At which pressure does the heat capacity at 300 K of NaBr (rock salt) come to 24.77 J/(K·mol of atoms), within 0.08 J/(K·mol of atoms)? Calculations with PBEsol, carried out in Quantum ESPRESSO 7.5, are used to answer this. Calculations can be carried out only at the following settings: 0, 2, 4 and 6 GPa.

The search begins at 0 GPa, where the result is 25.79 J/(K·mol of atoms). The first run, at the extreme setting, gave a value that was too high, which leaves only one direction open. The run at 4 GPa comes next and yields 24.59 J/(K·mol of atoms). The runs at 0 GPa and 4 GPa lie on either side of the target. The next run, at 2 GPa, gives 25.00 J/(K·mol of atoms). Neither 2 GPa nor 4 GPa gives a result within the tolerance, although the target of 24.77 J/(K·mol of atoms) lies between them and they are neighbours among the available settings. The nearer one is 4 GPa, with 24.59 J/(K·mol of atoms). By linear interpolation, the target would be reached at about 3.1 GPa.